## Finding a crystal with a set formation energy among crystals of space group Pmm2 that contain tellurium

This search asks which of 10 crystals of space group Pmm2 that contain tellurium has a formation energy of −0.16 eV/atom, within 0.02 eV/atom. We calculate the formation energy with rev-vdW-DF2 in VASP 6.6.1, one candidate at a time.

The table below lists the mean atomic mass of each candidate, which is already known.

| candidate | mean atomic mass (u) |
|---|---|
| NiCuTeSe | 82.2 |
| TiReMo2Te8 | 120.6 |
| Cd2Sn2Te3Se | 115.5 |
| NbW2MoTe8 | 131.4 |
| W3MoTe2Se6 | 114.7 |
| Nb2WMoTe8 | 123.9 |
| WTe3O12 | 47.4 |
| Ga2TeI2O | 89.5 |
| ReMo3Te8 | 124.6 |
| NbReW2Te8 | 139.0 |

Earlier results for crystals of space group Pmm2 that contain tellurium show that those with a higher mean atomic mass mostly have a higher formation energy. This guides the choice among the candidates.

The search begins with Ga2TeI2O, which gives −0.65 eV/atom. The result falls short of the target. We pick NbReW2Te8, with a higher mean atomic mass of 139.0 u, and obtain −0.15 eV/atom. This crystal reaches the target of −0.16 eV/atom within the tolerance, and the search stops.